The question addressed here is what biaxial strain in the (001) plane gives Zn3CdO4 (Pm) a strain normal to the plane of 3.185 %, allowing a deviation of 0.300 %. It is answered by calculations with BLYP in the unnamed plane-wave code. The setting may take the values -3, -1.5, +1.5 and +3 % and no others.

The first run, at +1.5 %, gives -1.486 %.
So far the value is too low. It is known that a crystal that is stretched in a plane usually gets thinner across it. The search therefore continues with -1.5 %, and the result is 1.541 %.
Fitting a straight line to the two most recent points suggests about -3.1 %. The closest setting that can be used is -3 %, where the result is 3.127 %.
The result is within the tolerance, so no further runs are needed. The search required three runs in total.

All of the runs discussed so far are collected in the table below, in chronological order.

| strain (%) | normal strain (%) |
|---|---|
| 1.5 | -1.486 |
| -1.5 | 1.541 |
| -3 | 3.127 |